Density of NbVC (P3m1) tuned by biaxial strain in the (11-20) plane

Goal: a density of 6.657 g/cm³ (within 0.030 g/cm³) for NbVC (P3m1), to be reached by adjusting the biaxial strain in the (11-20) plane. All runs used PBEsol in VASP. We could run the calculations at 0, +1.5, +3 and +4.5 %, and at no other settings.

Started at 0 %. Result: 7.043 g/cm³. Result too high. Because stretching a crystal usually lowers its density, the search moved to +1.5 %, which returned 6.899 g/cm³. From a straight line through the last two points, the target lay at about +4.0 %. At +4.5 %, the nearest available setting, the result was 6.602 g/cm³. With the target between the values found at +1.5 % and +4.5 %, the next setting chosen was +3 %. It gave 6.752 g/cm³. Between the neighbouring settings +3 % and +4.5 % the result crossed the target, 6.657 g/cm³, but neither run landed within the tolerance. Best result: +4.5 %, giving 6.602 g/cm³. A straight-line estimate placed the target near +4.0 %.